Using VASP at the PBE+D3(BJ) level, we search for the biaxial strain in the (001) plane at which In4SeS3 (P1) attains a density of 5.64 g/cm³, to within 0.01 g/cm³. No settings other than -1.5, -0.75, 0, +0.75 and +1.5 % were included in the calculations.

The first calculation, at 0 %, gives 5.51 g/cm³. The present value is too low. Because stretching a crystal usually lowers its density, the appropriate next setting is -0.75 %, and this yields 5.57 g/cm³. A linear estimate based on the last two runs places the target near -1.62 %. The closest setting available is -1.5 %, which yields 5.64 g/cm³. Agreement with 5.64 g/cm³ is thus achieved within the tolerance, concluding the search after three runs.